Which share of Cl replaced by Br brings the lattice parameter a of NaCl (rock salt) to 5.5914 Å, within 0.0200 Å? PBEsol calculations in VASP are made at several settings to find out. Runs are available only at 0, 25, 50, 75 and 100 %.

The run at 100 % comes first and gives 5.9153 Å. The starting setting lay at the limit of the range, and its value exceeded the target. All remaining candidates lay on one side of it. 50 % was tried next and gave 5.7659 Å. The change was in the right direction but too small. Going further, to 25 %, gives 5.6829 Å. Still short of the target after a step in the right direction, the search moves on to 0 %: 5.5938 Å. The target of 5.5914 Å is met within the tolerance, and the search is complete.